This section identifies which of 11 crystals of space group P-3m1 reaches a band gap of 4.2 eV to within 0.2 eV. Each candidate is calculated in turn with HSE06 in VASP. Structural relaxation had been carried out with PBEsol before the present calculations. The mean atomic mass, known beforehand for all candidates, is given in the table below.

```
candidate   mean atomic mass (u)
Sr2TiSnS6                  53.42
Ca3ZrTi2O9                 30.08
SnPb2Se3                  128.34
Zn6Te5Se                   92.44
ScAl2GaO6                  26.46
Ba2NiPtSe6                100.23
Cs2ScAuCl6                 72.04
SrCd2As2                   92.46
Al2GaN3                    27.62
CrAgTe2                   103.77
Cs2ScCuCl6                 58.70
```

The choice of candidates follows a trend from earlier results for crystals of space group P-3m1: a higher mean atomic mass mostly comes with a smaller band gap.

SnPb2Se3 is calculated first and gives a band gap of 0.3 eV. The value is too low. We therefore turn to Cs2ScCuCl6, whose mean atomic mass is lower at 58.70 u, and obtain 3.6 eV. A straight line through the last two results puts the target at a mean atomic mass of about 46.04 u. Of the remaining candidates, Sr2TiSnS6 comes nearest (53.42 u), and it gives 1.1 eV. Against the rule of thumb, Sr2TiSnS6 leads away from the target, indicating that the mean atomic mass alone does not decide the result. We continue the search. Since the result falls short of the target, the next candidate has a lower mean atomic mass. This is Al2GaN3 (27.62 u), which gives 4.3 eV. The search ends with Al2GaN3, whose result of 4.3 eV agrees with 4.2 eV within the tolerance.